Which pressure gives Al2GaSb3 (P3m1) a volume per atom of 27.21 Å³? A deviation of up to 0.09 Å³ is accepted. The volume per atom is calculated with PBEsol in VASP. The available settings are 0, 1, 2, 3 and 4 GPa. No others can be computed.

The first run, at 0 GPa, gives 29.09 Å³. The result is too high, and pressure lowers the volume per atom. So 1 GPa is the next setting. It yields 28.57 Å³.

A linear estimate from the last two points gives about 3.6 GPa. We run the closest available setting, 4 GPa, and get 27.26 Å³. The target is 27.21 Å³, and this result lies within the tolerance. We stop here.